Calculations with rSCAN in Quantum ESPRESSO 7.5 seek the pressure at which the minimum direct gap of ZrHf2TiO8 (Cm) equals 3.59 eV, within 0.01 eV. The calculations used structures relaxed beforehand with r2SCAN. Calculations are available only at 0, 2, 4 and 8 GPa.

The search starts at 8 GPa. This gives 3.70 eV. A result that is too high at an extreme setting leaves settings on one side only. The search therefore continued with 2 GPa. This run gave 3.62 eV. By a linear estimate, the target lies at about -0.3 GPa. The run is made at 0 GPa, the nearest possible setting. It yields 3.59 eV. The value is within the tolerance of the target, so the search stopped.